Suppose we need Mn2AlB2 (Cmmm) with a work function of 4.635 eV, within 0.005 eV. Which thickness of a film with (100) faces achieves this? Calculations with PBEsol in Quantum ESPRESSO 7.5 will tell. Calculations are available only at the following settings: 5.7, 7.2, 8.6 and 10.1 Å.

To start, we try 5.7 Å, which gives 4.310 eV.

Since the opening run sat at an end of the available settings and fell short of the target, the search can move in one direction only. The next candidate is 7.2 Å, which yields 4.608 eV.

The direction was right, the distance too short. Going on to 8.6 Å yields 4.620 eV.

That step went the right way but not far enough, so the next run is at 10.1 Å, further on. It gives 4.633 eV.

Since this result is within the tolerance of the target, no further run is needed.